The biaxial strain in the (100) plane at which the mean nearest-neighbour distance of LaTaSiGeO8 (I-4m2) reaches 1.8052 Å, within 0.0010 Å, was determined from PBEsol calculations performed with GPAW 26.7.0. The search is limited to the values -1.5, -0.75, 0, +0.75 and +1.5 %, at which calculations can be performed.

A first run at 0 % gave 1.8009 Å. The value obtained so far was too low. Since stretching a crystal usually moves its atoms apart, the search moved to +1.5 %, which gave 1.8100 Å.

A linear estimate based on the last two results places the target near +0.71 %. The closest available setting is +0.75 %, at which 1.8055 Å was obtained. This meets the target: at +0.75 %, a value of 1.8055 Å is obtained, close to 1.8052 Å, after three runs.

All runs described above are listed in the following table in the order in which they were performed.

\begin{tabular}{lr}
\hline
strain (\%) & mean nearest-neighbour distance (Å) \\
\hline
0 & 1.8009 \\
1.5 & 1.8100 \\
0.75 & 1.8055 \\
\hline
\end{tabular}